Tuning the mean nearest-neighbour distance of Cd5Te4Se (I4/mmm) through the pressure

For Cd5Te4Se (I4/mmm), we look for the pressure that brings the mean nearest-neighbour distance to 2.862 Å, allowing a deviation of 0.002 Å, and we do so by running LDA calculations in CP2K 2026.2. We should keep in mind that runs are possible only at 0, 1, 2, 3 and 4 GPa.

At 0 GPa, the first calculation gives a value of 2.885 Å.

We know that pressure usually brings the atoms closer together. With the current value too high, this points us toward 2 GPa, and the run there gives 2.861 Å.

Since this is within the tolerance of the target, the search ends at this point.

To reach exactly 2.862 Å, interpolation between the runs indicates a setting of about 1.92 GPa.